## Tuning the minimum direct gap of ZnSnO2 (P4mm) by pressure

The question addressed is which pressure gives ZnSnO2 (P4mm) a minimum direct gap of 2.138 eV to within 0.030 eV. The answer comes from a series of HSE06@PBE calculations in GPAW. Before these calculations, the crystal structures had been relaxed with a different method, rev-vdW-DF2. The available settings are 0, 1.5, 3 and 6 GPa, and runs at any other setting are not possible.

The search begins at 0 GPa, where the calculation gives 2.571 eV.

With the starting setting at the edge of what is available and its result above the target, the search can only proceed in one direction. It moves to 3 GPa, where the calculation returns 2.154 eV. With this, the target of 2.138 eV is met within the tolerance, and no further runs are needed.